**Progress on finding a wanted maximum zone-centre phonon frequency without LO shift among crystals with the zinc-blende structure**

We calculate the maximum zone-centre phonon frequency without LO shift of 12 crystals with the zinc-blende structure one by one with PBEsol in VASP 6.6.1 until one reaches 361 cm⁻¹ within 20 cm⁻¹. For each candidate, the bulk modulus is already known from earlier calculations:

| candidate | bulk modulus (GPa) |
|---|---|
| CsCl | 10 |
| MgSe | 48 |
| ZnSe | 65 |
| NiN | 238 |
| GaP | 85 |
| HgTe | 42 |
| TiC | 173 |
| FeN | 302 |
| CdO | 105 |
| CuBr | 55 |
| NiS | 125 |
| ScN | 149 |

The choice follows a trend from earlier results for crystals with the zinc-blende structure: where the bulk modulus is higher, the maximum zone-centre phonon frequency without LO shift is mostly higher.

Our first calculation, for ScN, yields a maximum zone-centre phonon frequency without LO shift of 502 cm⁻¹. The last value lies above the target, so the next candidate needs a lower bulk modulus. We choose ZnSe (65 GPa), which gives 210 cm⁻¹. The linear estimate through the last two points is a bulk modulus of 108 GPa. The nearest candidate still open is CdO, with 105 GPa. The result is 336 cm⁻¹. By linear estimate from the last two results, the target lies near a bulk modulus of 113 GPa. The closest remaining candidate, NiS at 125 GPa, gives 358 cm⁻¹. This crystal is the one the search looks for, so it ends here.